To find which of 10 crystals that contain aluminium has a volume per atom of 18.43 Å³ within 0.70 Å³, we run r2SCAN calculations in VASP 6.6.1, one candidate at a time.

The candidates and their known mean atomic mass are as follows.

```
candidate      structure  mean atomic mass (u)
AlIn7Sb2As6           Pm                  95.2
AlCuS2              R-3m                  38.7
Al3BN4              Pmm2                  18.5
AlGaIn3Sb5            Pm                 105.0
Sc3AlInN5           Cmcm                  34.7
Ba4Y2ScAlSe10         Cm                  88.3
La2ScAlSe6         Fm-3m                  82.4
AlGaAg2S4            I-4                  55.1
Al3Ga5P4N4            P1                  38.1
Zn2Al5              C2/m                  38.0
```

The choice is guided by earlier results for crystals that contain aluminium: those whose mean atomic mass is higher mostly have a volume per atom that is larger.

The search opens with Zn2Al5, and its volume per atom is 15.57 Å³.

The last result is too low, which points to a crystal with a higher mean atomic mass. For AlCuS2, with 38.7 u, we get 18.45 Å³.

That settles it: this is the crystal the search set out to find.